# Finding the biaxial strain in the (0001) plane that gives Li3N (P6/mmm) the wanted volume per atom

The question for Li3N (P6/mmm) is which biaxial strain in the (0001) plane puts its volume per atom at 10.595 Å³, allowing 0.050 Å³ either way. We find out with PBEsol calculations in Quantum ESPRESSO 7.5. Only the settings -2.4, -1.2, 0, +1.2 and +2.4 % were available for the calculations.

We start at 0 %, which gives 10.836 Å³. The value so far is too high. Since stretching a crystal usually gives it more volume, the next setting should lie on the side that corrects this, so we try -1.2 %, which gives 10.592 Å³. Since the result now agrees with the target within the tolerance, no further runs are needed.